At which strain along [010] under uniaxial stress does the volume per atom of La3Al2FeO9 (Cmmm) come to 11.136 Å³, within 0.010 Å³? Calculations with PET-OMat-S, run in UPET, are used to answer this. Only the settings -1.6, -0.8, 0, +0.8 and +1.6 % can be used for runs.

The first run is made at 0 %. Result: 11.193 Å³. The value so far is too high. Since stretching a crystal usually gives it more volume, -0.8 % was run next. It gave 11.142 Å³. The target of 11.136 Å³ is met within the tolerance. The search is complete after two runs.